Among 13 crystals that contain phosphorus, which one has a longitudinal speed of sound of 5.82 km/s to within 0.10 km/s? We calculate the longitudinal speed of sound with PBEsol in VASP 6.6.1, taking one candidate at a time.

The mean atomic mass of each candidate is already known and is listed in the table below.

<table>
<tr><th>candidate</th><th>structure</th><th>mean atomic mass (u)</th></tr>
<tr><td>Ga3SbAsP</td><td>P3m1</td><td>73</td></tr>
<tr><td>LiLaCdP2</td><td>Pmmm</td><td>64</td></tr>
<tr><td>Al2GaIn2P5</td><td>Cm</td><td>51</td></tr>
<tr><td>AlInP2</td><td>P-4m2</td><td>51</td></tr>
<tr><td>AlGa4AsP4</td><td>R3m</td><td>50</td></tr>
<tr><td>Al2B2PN3</td><td>Pm</td><td>19</td></tr>
<tr><td>Ta4As3P</td><td>C2</td><td>122</td></tr>
<tr><td>B3SbAsP</td><td>Cm</td><td>43</td></tr>
<tr><td>GaIn3As3P</td><td>R3m</td><td>84</td></tr>
<tr><td>AlGaIn3P5</td><td>Imm2</td><td>60</td></tr>
<tr><td>Al5Sb4P</td><td>Imm2</td><td>65</td></tr>
<tr><td>Ga4SbAs2P</td><td>P-42m</td><td>73</td></tr>
<tr><td>In4AsP3</td><td>R3m</td><td>78</td></tr>
</table>

We know from earlier results that, within crystals that contain phosphorus, a higher mean atomic mass usually comes with a lower longitudinal speed of sound, and we let this guide the choice.

Our first calculation is for B3SbAsP, and the result is 7.60 km/s. To bring the value down, the next candidate is Ga3SbAsP, with a higher mean atomic mass, namely 73 u. Its result is 4.74 km/s. Too low. Following the rule of thumb, we move to a lower mean atomic mass and calculate AlGaIn3P5 (60 u), which gives 5.39 km/s. We are below the target, so a crystal with a lower mean atomic mass comes next. For Al2GaIn2P5, with 51 u, the value is 5.89 km/s. This is close enough to the target of 5.82 km/s, so this is the crystal we set out to find.